## A prescribed static permittivity for MgSc2GeO6 (P2_1/c) and the pressure required to reach it

It is asked at which pressure the static permittivity of MgSc2GeO6 (P2_1/c) reaches 20.12, within 0.20. The question is answered by calculations with PBEsol in the unnamed plane-wave code. The settings open to calculation are restricted to 0, 5, 10 and 15 GPa.

The first run, at 10 GPa, gives 18.66.
The value obtained is too low. To establish which way to go, a further run is carried out at 15 GPa, which yields 17.49.
A straight line drawn through the last two points meets the target at about 3.8 GPa. The next run is carried out at the nearest available setting, 5 GPa, with the result 20.04.
This is within the tolerance, and the search ends.

The runs described above are listed in the table below in the order in which they were carried out.

| pressure (GPa) | static relative permittivity |
|---|---|
| 10 | 18.66 |
| 15 | 17.49 |
| 5 | 20.04 |